At which share of Si replaced by C does the density of Si3GeSn2N8 (Pm) come to 4.909 g/cm³, within 0.030 g/cm³? The question is addressed by calculations with PET-OMat-S+D3(BJ), carried out in UPET. Because the runs were restricted to 0, 33.3, 66.7 and 100 %, intermediate settings are not considered here.

At 0 %, the initial calculation yields 4.803 g/cm³. Because the opening run at the extreme end of the range already produced a value below the target, the search could move in one direction only. At 33.3 % the result was 4.913 g/cm³. The result is close enough to the target value of 4.909 g/cm³, so the search ends after two runs.